This search asks which of 14 crystals of space group Fm-3m reaches a mean nearest-neighbour distance of 2.78 Å, with a tolerance of 0.04 Å. The calculations use PBEsol in the unnamed plane-wave code and treat the candidates one by one. To guide the search, we use the mean atomic mass, which is already known for every candidate and is listed in the following table.

| candidate | mean atomic mass (u) |
|---|---|
| Cs2GeF6 | 50.3 |
| BaSrZr2O6 | 50.3 |
| BaCa3 | 64.4 |
| Cr6Cu2CN | 46.5 |
| SrCaHf2O6 | 58.1 |
| MgPb2TeO6 | 66.2 |
| Y2TiCoO6 | 38.1 |
| Ba2MgTeO6 | 52.3 |
| Cu7Si | 59.1 |
| MgCd2TeO6 | 47.3 |
| Ba2TlRuO6 | 67.6 |
| AlAg3 | 87.6 |
| Sr2GaOsO6 | 53.1 |
| In3Au | 135.4 |

Earlier work on crystals of space group Fm-3m shows a trend that helps here, since a higher mean atomic mass tends to come with a larger mean nearest-neighbour distance. Following this trend, we can pick the next candidate more sensibly. To get started, we calculate Sr2GaOsO6 and obtain 2.11 Å. The result is too low. Following our rule, we turn to AlAg3, which has a higher mean atomic mass of 87.6 u, and obtain 2.77 Å. AlAg3 meets the target with 2.77 Å, so the search ends after two runs.